## Screening crystals that contain bismuth by Fermi velocity

Among 13 crystals that contain bismuth I want to find one with a Fermi velocity of 4.5 ×10⁵ m/s, within 0.2 ×10⁵ m/s. The Fermi velocity is computed with PBE in CP2K for one candidate after another.

For each candidate the mean nearest-neighbour distance is already available from earlier calculations. I list them here.

\begin{tabular}{lr}
\hline
candidate & mean nearest-neighbour distance (Å) \\
\hline
BiAs (zinc blende) & 2.9069 \\
AgAuBi2 (Immm) & 2.9154 \\
InAuPdBi (F-43m) & 3.0652 \\
BiP (WC type) & 2.9658 \\
InBi (CsCl type) & 3.3894 \\
GaBi (P4/mmm) & 3.3338 \\
ScBi (rock salt) & 3.0264 \\
TaBiS2 (R-3m) & 2.7158 \\
HgSnBi2 (R3m) & 2.9507 \\
LaBi (rock salt) & 3.3350 \\
Bi2TeC (Cm) & 2.5956 \\
CuBiO2 (P4mm) & 2.1437 \\
InBi (NiAs type) & 3.1884 \\
\hline
\end{tabular}

Within crystals that contain bismuth, earlier results point to a trend: the mean nearest-neighbour distance and the Fermi velocity mostly increase together. I choose the next candidate with this in mind. To begin, I calculate LaBi and obtain a Fermi velocity of 6.2 ×10⁵ m/s. Too high, then. I move to InAuPdBi, whose mean nearest-neighbour distance is smaller at 3.0652 Å, and get 5.1 ×10⁵ m/s. From a linear estimate based on the last two results, the target should lie near a mean nearest-neighbour distance of 2.9180 Å. The closest remaining candidate is AgAuBi2 (2.9154 Å). It gives 7.7 ×10⁵ m/s. With AgAuBi2 the value went the wrong way, contrary to the rule of thumb. Clearly the mean nearest-neighbour distance does not decide everything, and the search continues. Since the value lies above the target, I choose a crystal with a smaller mean nearest-neighbour distance. This is Bi2TeC (2.5956 Å), which gives 4.6 ×10⁵ m/s. This is near enough to 4.5 ×10⁵ m/s, and I take this crystal as the one sought.